**Selection from crystals of space group R3m that contain tin on the basis of elastic constant C33**

The aim was to find which of 10 crystals of space group R3m that contain tin has an elastic constant C33 of 228 GPa to within 20 GPa. Candidates were calculated one after another with UPET 0.3.1 at the PET-OMat-S+D3(BJ) level.

The following table lists the candidates together with their volume per atom, taken from earlier calculations.

```
candidate    volume per atom (Å³)
SnPbAs2                     33.82
TiSi8SnC10                  11.07
Si3Ge6Sn5                   26.53
Si7SnC8                     10.92
Hf2AgIrSn2                  21.43
GeSnAs2                     29.48
CdSnS2                      27.37
SnSb2Te2Se2                 29.02
ZnSnSe2                     26.86
SiGeSn2                     28.03
```

The choice of the next candidate was based on earlier results for crystals of space group R3m that contain tin, according to which a larger volume per atom is mostly accompanied by a lower elastic constant C33. A value of 35 GPa was obtained for the first candidate, SnPbAs2. This result is too low, so a crystal with a smaller volume per atom was chosen next: Si3Ge6Sn5, whose volume per atom is 26.53 Å³. It gave 112 GPa. Since the value fell short of the target, Hf2AgIrSn2, with a smaller volume per atom of 21.43 Å³, was calculated next, yielding 197 GPa. A crystal with a smaller volume per atom was required, since the result was too low. For TiSi8SnC10, with 11.07 Å³, the calculation yielded 477 GPa. The search was ended without a match after four runs. From the results obtained and the rule used to guide the search, the wanted crystal would be expected to have a volume per atom between 11.07 Å³ and 21.43 Å³, but none of the untried candidates falls within this interval. The closest value was found for Hf2AgIrSn2, at 197 GPa.